## Search among crystals that contain lanthanum for a target formation energy

Search over 13 crystals that contain lanthanum for a formation energy of -2.70 eV/atom, to within 0.10 eV/atom. Calculations: PBE in SIESTA, one crystal at a time. Previously calculated volume per atom per candidate:

| candidate | structure | volume per atom (Å³) |
|---|---|---|
| SrLa | WC type | 43.501 |
| LaZnSbS | P4/nmm | 25.377 |
| CaLa4ZnSe8 | I-4 | 26.778 |
| La2YAlO6 | P3m1 | 14.158 |
| La2AlNiO6 | R-3 | 11.449 |
| KLaTi2O6 | Pmm2 | 12.284 |
| LaMoN3 | P4mm | 13.817 |
| La2Pd2Pb | P4/mbm | 25.877 |
| LiLa3In4 | I4mm | 29.698 |
| La2Al3In | Pmm2 | 25.459 |
| CaLa4CdSe8 | I-4 | 27.023 |
| LaPd2As2 | I4/mmm | 20.248 |
| La5Si3 | I4/mcm | 28.369 |

For crystals that contain lanthanum, a larger volume per atom has mostly gone with a higher formation energy in earlier results. This guides the choice here. Started with La2Al3In. Its formation energy comes out at -0.46 eV/atom. Result above target. Next candidate La2AlNiO6, whose volume per atom of 11.449 Å³ is smaller. It gives -2.75 eV/atom. Match found: this is the crystal that was looked for. Search closed.